To find a crystal with an elastic constant C11 of 423.2 GPa, within 20.0 GPa, among 14 crystals of three elements, the candidates are calculated successively with PBEsol in the unnamed code. The volume per atom of each candidate is known from earlier calculations and is listed below.

| candidate | volume per atom (Å³) |
|---|---|
| Mg2Pd3O8 (P6_3mc) | 11.0 |
| K5Sr2Sb3 (I4/mmm) | 40.6 |
| MgPd2Pt5 (I4/mmm) | 14.8 |
| FeCo4Ni4 (I4/mmm) | 10.5 |
| K2Na3I5 (I4/mmm) | 37.2 |
| Zn2CdS3 (P6_3mc) | 20.9 |
| ThAl2Au2 (P4/nmm) | 19.8 |
| TaNbRu2 (P4/mmm) | 15.6 |
| Y3MgO (Pm-3m) | 21.8 |
| Ti3Ru2Mo (P4/mmm) | 14.5 |
| Hf2PC (P-3m1) | 14.8 |
| HfNbC2 (I4_1/amd) | 11.6 |
| HfTiN2 (R3m) | 13.1 |
| ZrCdO3 (R3c) | 12.8 |

In earlier results for crystals of three elements, the volume per atom and the elastic constant C11 mostly move in opposite directions, those with a larger volume per atom having a lower elastic constant C11. This serves as a guide to the choice.

1. For HfTiN2, the first candidate, the calculation yields 324.8 GPa.
2. To raise the result, the search moves to a smaller volume per atom, selecting FeCo4Ni4 (10.5 Å³). The value obtained is 412.8 GPa.

This crystal is therefore the one sought, and the search ends.